## On locating a prescribed formation energy among crystals that contain oxygen

The aim is to identify, among 11 crystals that contain oxygen, one with a formation energy of -3.51 eV/atom within 0.05 eV/atom. The candidates are calculated one after the other with LDA in the unnamed plane-wave code.

Earlier calculations provide the mean nearest-neighbour distance for every candidate. These values are collected in the following table.

| candidate | structure | mean nearest-neighbour distance (Å) |
|---|---|---|
| BaSiO3 | cubic perovskite | 2.03 |
| Ba2ScHfO6 | Fm-3m | 2.22 |
| Ba2ScSnO6 | Fm-3m | 2.21 |
| Ti3NbO8 | Cmmm | 2.06 |
| NbSi3O8 | Cmmm | 1.84 |
| Ba2ScTiO6 | Fm-3m | 2.14 |
| NbGe3O8 | Cmmm | 1.97 |
| SrSiO3 | cubic perovskite | 1.96 |
| SiPbO3 | cubic perovskite | 1.99 |
| Ba2ScZrO6 | Fm-3m | 2.23 |
| Hf3NbO8 | Cmmm | 2.15 |

Among crystals that contain oxygen, earlier results indicate that the formation energy is mostly lower where the mean nearest-neighbour distance is larger. The candidates are selected with this in mind.

As the first candidate, SrSiO3 is taken. Its formation energy comes out as -3.22 eV/atom. A crystal with a larger mean nearest-neighbour distance is needed because the last value is too high. The choice falls on BaSiO3 (mean nearest-neighbour distance 2.03 Å), which gives -2.98 eV/atom. Against the expectation from the rule of thumb, the value for BaSiO3 lies further from the target. It follows that the mean nearest-neighbour distance is not all that matters, and further candidates are examined. To lower the result, a crystal with a larger mean nearest-neighbour distance is required, and Hf3NbO8, with 2.15 Å, is selected. It gives -3.52 eV/atom. With this, the crystal that was sought has been found.